The question is which share of Si replaced by P gives Si3Ge (Cm) a lattice parameter c of 6.7743 Å, with a tolerance of 0.0010 Å. PBE calculations in GPAW 26.7.0 settle it. The choice is limited to 0, 4.17, 8.33 and 16.67 %, since calculations are possible at these settings and at no others.

The search begins at 16.67 %, with a result of 6.8074 Å. The opening run, at the extreme setting, gave a value above the target. That leaves settings on a single side, and 8.33 % came next, with a result of 6.7779 Å. Right direction, too small a step. The next run, at 0 %, gives 6.7561 Å.

The results at 0 % and 8.33 % bracket the target. A run at 4.17 % gives 6.7747 Å. That result is within the tolerance, and the search stops after four runs. Interpolating between the runs places exactly 6.7743 Å near 4.08 %.